The biaxial strain in the (10-10) plane at which the density of TiCoSn (P6_3/mmc) reaches 7.884 g/cm³, within 0.008 g/cm³, is sought by calculations with PBE in VASP 6.6.1. Calculations are available for 0, +0.5, +1 and +1.5 % only.

The search is started at 0 %, which gives 7.946 g/cm³. So far the value is too high. +0.5 % is tried next, since stretching a crystal usually lowers its density. It gives 7.908 g/cm³. A straight line through the last two runs reaches the target at about +0.82 %. The nearest available setting, +1 %, gives 7.869 g/cm³. The results for the neighbouring settings +0.5 % and +1 % bracket the target of 7.884 g/cm³, and no setting in between is available. Neither is within the tolerance. +1 % is closest, with 7.869 g/cm³. By linear interpolation the target corresponds to about +0.81 %.